We search 16 crystals that contain strontium for one with a band gap of 3.98 eV, within 0.20 eV. Each candidate is calculated in turn with r2SCAN in GPAW 26.7.0.

The volume per atom of each candidate is known from previous calculations and is given in the table.

| candidate | structure | volume per atom (Å³) |
|---|---|---|
| Sr2Au2AsP | P-6m2 | 24.136 |
| SrZrO3 | P4mm | 14.242 |
| KSrCO3F | P-6m2 | 15.962 |
| BaSrMgTeO6 | F-43m | 12.958 |
| SrGa3Pd | Cmcm | 20.200 |
| Sr2Si | antifluorite | 37.052 |
| SrSi2Ge2 | P-3m1 | 23.023 |
| SrGaSnH | P3m1 | 22.115 |
| SrGeTeS6 | P312 | 24.927 |
| SrCaZr2O6 | P4/mmm | 14.017 |
| Sr3SeO2 | P-3m1 | 21.201 |
| SrRh2Ge2 | I4/mmm | 19.165 |
| Sr4MgZnN4 | Cmmm | 19.606 |
| SrMnAuAs2 | I-4m2 | 22.163 |
| Ba3SrS4 | Pm-3m | 32.087 |
| SrHfAl2O6 | I-42m | 10.166 |

Among crystals that contain strontium, a larger volume per atom has in earlier results mostly gone with a smaller band gap, and we use this to pick the next candidate.

1. For Sr3SeO2, the first candidate, the band gap is 2.11 eV.
2. That falls short. A crystal with a smaller volume per atom is next, namely SrCaZr2O6 at 14.017 Å³, giving 3.92 eV.

This is the crystal we were after, which ends the search after two runs.